Which of the crystals that contain magnesium comes closest to the target band gap

Using WC in FLEUR, we searched among 10 crystals that contain magnesium for one whose band gap is 1.37 eV, allowing a deviation of 0.10 eV, and calculated the candidates one by one. Before these calculations, the crystal structures had been relaxed with PBEsol.

The following table lists the candidates together with their mean atomic mass, known in advance.

```
candidate	structure	mean atomic mass (u)
MgH2	rutile	8.77
MgW	Cmmm	104.07
MgTe3	P-42_1m	101.78
MgCdSeS	R3m	61.94
Mg2CdAu	Heusler	89.50
BaMg2Sb2	P-3m1	85.89
MgH2	Imma	8.77
Mg5Pb	R32	54.79
LiMg	P4/mmm	15.62
Mg3PbSe4	P-43m	74.50
```

The selection was guided by the trend seen earlier for crystals that contain magnesium, in which a higher mean atomic mass mostly comes with a smaller band gap. We began with MgCdSeS and obtained a band gap of 1.56 eV. Since the value lay above the target, the next candidate was Mg3PbSe4, which has a higher mean atomic mass of 74.50 u, and its calculation returned 1.34 eV. The search therefore stopped with this crystal as the one being looked for.